The task is to find the biaxial strain in the (0001) plane at which Al2InN3 (P3m1) has a minimum direct gap of 2.07 eV, within 0.02 eV. The calculations use GLLB-SC in GPAW 26.7.0. The structures were not relaxed with the method used here. They were relaxed with PBEsol first. Runs are possible only at -4.5, -3, -1.5 and 0 %.

The search begins at 0 %, which gives 2.35 eV. The first run used an end setting. Its result is too high. So the remaining candidates all lie on one side. The run at -1.5 % comes next. It yields 2.24 eV. A straight line through the last two runs reaches the target near -3.8 %. The nearest available setting is -4.5 %, which gives 1.88 eV. By a straight line through the last two results, the target lies at about -2.9 %. The nearest setting available is -3 %. There the result is 2.08 eV. This is within the tolerance. The search ends.